Search among 12 crystals that contain copper for a transverse speed of sound of 3.5 km/s, within 0.1 km/s. Method: BEEF-vdW in VASP, one candidate per run. Earlier calculations give the following values of volume per atom for the candidates.

```
candidate,volume per atom (Å³)
Ti3Cu (Pm-3n),15.7
Hf3CuN4 (Pm-3m),11.4
CuInS2 (P-4m2),22.3
TiZnCu2Se2S2 (Fmm2),21.3
Al2CuAgTe4 (I-4),30.4
AlCuTe2 (I-42d),28.7
TlCuS2 (P-4m2),23.7
InCuSeS (Pm),24.1
TaCuRu2 (Heusler),14.6
InCuSeS (Pmm2),24.2
Al4Cu2AsPSe4 (C222),22.5
BaSrCu2S2F2 (P4mm),18.7
```

The choice relies on earlier results for crystals that contain copper: where the volume per atom is larger, the transverse speed of sound is mostly lower.

Candidate 1, InCuSeS (Pmm2): transverse speed of sound 2.1 km/s. The value is too low. Hf3CuN4, with a smaller volume per atom of 11.4 Å³, comes next and gives 3.4 km/s. With a target of 3.5 km/s, this crystal meets the criterion, and no further crystals are needed.